The aim is to find the share of S replaced by Se at which Rb4MoS4 (P-43m) has a formation energy of -0.84 eV/atom (tolerance 0.01 eV/atom). Calculations were run with PBE in CP2K. The available settings are limited to 0, 25, 50, 75 and 100 %.

Starting at 0 %, the value obtained is -0.89 eV/atom. An undershoot at the very first run, which used the outermost setting, leaves a single direction open. Moving one step in that direction, to 50 %, gives -0.86 eV/atom. From a linear estimate the target should lie at roughly 83 %. The run is made at 75 %, the closest available setting, and returns -0.84 eV/atom. That lies close enough to -0.84 eV/atom, and the search stops after three runs.